## Search over thickness of a film with (001) faces for a target ionisation energy in GeO2 (rutile)

At which thickness of a film with (001) faces does the ionisation energy of GeO2 (rutile) come to 8.45 eV, within 0.01 eV? We answer this with calculations using HSE06@PBE in GPAW. We take the crystal structures as relaxed with PBE and do not relax them again. Runs are possible only at 5.8, 7.3, 8.7 and 10.2 Å, and the search therefore stays within this set.

We begin with a run at 10.2 Å. It gives 8.38 eV. With the first setting at the edge of the range and its value too low, the search has only one direction to go. It proceeds to 8.7 Å, which gives 8.45 eV. That meets the tolerance, so no further run is needed.